# LiGaS2 (I-42d): adjusting share of S replaced by Se to obtain a required band gap

At which share of S replaced by Se does the band gap of LiGaS2 (I-42d) reach 3.0 eV, within 0.1 eV? This is determined here through PBEsol calculations in the unnamed plane-wave code. Calculations are available only at the following settings: 0, 25, 50, 75 and 100 %.

A first calculation is made at 75 %, with the result 2.3 eV. Being too low, the result calls for a second run to establish the direction. At 100 %, the value is 2.1 eV. The value moved further from the target, so the other side is tried: at 50 %, the value is 2.5 eV. The last step went in the right direction but not far enough, so 25 % is tried next. It gives 2.7 eV. Because the previous step fell short, the search proceeds further, to 0 %. The value obtained is 3.0 eV. At 0 %, the result of 3.0 eV lies within the tolerance, and the search ends after five runs.